Calculations with LDA (VWN) in FLEUR locate the strain along [0001] under uniaxial stress at which the band gap of MoSe2 (R3m) comes to 0.934 eV, accepting a deviation of 0.010 eV. A relaxation with HSE06+D3 provides the crystal structures used here. We compute this quantity only at -2, -1, 0, +1 and +2 %.

The search begins at +2 %, which yields 0.986 eV. The search starts at one end of the range, where the value turns out too high. The remaining settings all lie on one side, and the run with 0 % returns 0.890 eV. The straight line through the two most recent points crosses the target at roughly +0.9 %. Running at +1 %, as close as the settings allow, gives 0.937 eV. This run satisfies the tolerance and completes the search.